On the choice of biaxial strain in the (100) plane that gives MgZnO2 (P-4m2) a desired phonon-limited electron mobility at 300 K in the strained plane

We ask what biaxial strain in the (100) plane brings the phonon-limited electron mobility at 300 K in the strained plane of MgZnO2 (P-4m2) to 180.1 cm²/(V s), allowing a deviation of 2.0 cm²/(V s). The answer is sought through calculations with PBEsol in Quantum ESPRESSO. The mobility also draws on other calculations: HSE06 bands from VASP, and GGA electron–phonon couplings from Quantum ESPRESSO. Runs are possible at no settings other than -1.6, -0.8, 0, +0.8 and +1.6 %, so the question can be answered only to within the spacing of this set.

We begin at 0 %, where the calculation gives 190.6 cm²/(V s). The value is above the target, and a single run leaves open which way to go. A further run is therefore made at +1.6 %, with the result 205.0 cm²/(V s). Taking the last two results as lying on a straight line gives an estimate of about −1.17 % for the target. The closest setting available is −0.8 %, where the calculation gives 181.5 cm²/(V s). With this value inside the tolerance, the search comes to an end.

Taken together, the runs form the sequence set out in the following table.

```
strain (%)  phonon-limited electron mobility at 300 K in the strained plane (cm²/(V s))
0                                                                                 190.6
1.6                                                                               205.0
−0.8                                                                              181.5
```